Finding the biaxial strain in the (010) plane at which Si3GeO8 (Cmmm) reaches a target strain normal to the plane

The question here is at which biaxial strain in the (010) plane the strain normal to the plane of Si3GeO8 (Cmmm) reaches 0.85 %, within 0.08 %, and we answer it with PBE calculations in the unnamed plane-wave code. What we have to work with is a fixed set of settings, namely -3, -1.5, +1.5 and +3 %.

We start at +3 %, which gives −0.79 %. What we have so far is too low. Physics helps here: a crystal that is stretched in a plane usually gets thinner across it. Following that, the next setting is +1.5 %, and it gives −0.41 %. From the last two runs, a straight line suggests about −3.5 %. So −3 % is next, being the nearest we have, and it comes out at 0.90 %. So we have hit the target of 0.85 % within the tolerance, and it took three runs in total.